Calculations with TPSS in Quantum ESPRESSO are carried out at several settings of biaxial strain in the (0001) plane in order to determine where the band gap of LiI (wurtzite) reaches 4.64 eV, within 0.01 eV. The atomic positions and cell parameters were fixed at the result of a preceding relaxation with PBE. Calculations are available only at the following settings: -1.2, 0, +1.2 and +2.4 %.

The search begins at +2.4 %, where the result is 4.56 eV. With the first run placed at the limit of the range and its value below the target, the choice of direction is fixed. The workflow proceeds to 0 %, for which the result is 4.72 eV.

Fitting a straight line to the two most recent runs gives an estimate of about +1.2 %. The nearest setting that can be used is +1.2 %, where the result is 4.64 eV. This value agrees with the target of 4.64 eV within the tolerance, so no further run is required.